At what strain along [001] under uniaxial stress does the density of WMoN2 (Pmm2) reach 13.041 g/cm³ within 0.004 g/cm³? Runs with MACE-MPA-0 in MACE 0.3.16 settle this. Calculations are available only at -1.5, -1, -0.5 and 0 %, so the answer must be chosen from these settings.

In the first run, at 0 %, the value obtained is 12.956 g/cm³. Because stretching a crystal usually lowers its density, a value that is too low calls for a move to -1 %. That setting gives 13.014 g/cm³. A linear estimate places the target at about -1.47 %. At -1.5 %, the nearest available setting, the result is 13.043 g/cm³. The target of 13.041 g/cm³ is thereby reached within the tolerance, after three runs in total.

All runs discussed so far are collected in the following table in chronological order.

```
strain (%)  density (g/cm³)
0                    12.956
-1                   13.014
-1.5                 13.043
```